Question: which of 12 crystals of four elements has a maximum zone-centre phonon frequency without LO shift of 141.3 cm⁻¹, within 30.0 cm⁻¹? We calculate the maximum zone-centre phonon frequency without LO shift with SevenNet-0 in SevenNet 0.13.0, one candidate at a time. The mean atomic mass of every candidate is already known:

| candidate | mean atomic mass (u) |
|---|---|
| CeSc2PbO6 (R32) | 53.32 |
| ZrHfNb2W2 (Imm2) | 137.20 |
| CsAuC2N2 (R-3) | 63.65 |
| LuMgAlO4 (I4mm) | 41.46 |
| MgZn2CdS4 (P3m1) | 49.46 |
| ZrHfGe2O8 (C222) | 45.25 |
| InAuPdSn (P3m1) | 134.23 |
| NaLiTa2O6 (Pmm2) | 48.78 |
| BaCaSn2O6 (P4/mmm) | 51.08 |
| KLiBi2O6 (R3m) | 56.00 |
| Al6Cu4IrRu (P2/m) | 59.11 |
| Ti3TaCN3 (P-6m2) | 47.32 |

In earlier results for crystals of four elements, mean atomic mass and maximum zone-centre phonon frequency without LO shift mostly move in opposite directions: a higher mean atomic mass, a lower maximum zone-centre phonon frequency without LO shift. That tells us where to look.

Ti3TaCN3 first. Its maximum zone-centre phonon frequency without LO shift is 540.1 cm⁻¹. Too high. So next a crystal with a higher mean atomic mass: CsAuC2N2, whose mean atomic mass is 63.65 u. It gives 2157.7 cm⁻¹. That is further off, although the mean atomic mass of CsAuC2N2 pointed the other way. So the mean atomic mass is only a guide. The search continues. Since that is too high, we pick a crystal with a higher mean atomic mass, namely ZrHfNb2W2 at 137.20 u. It gives 156.0 cm⁻¹. This crystal meets the condition, and the search ends here.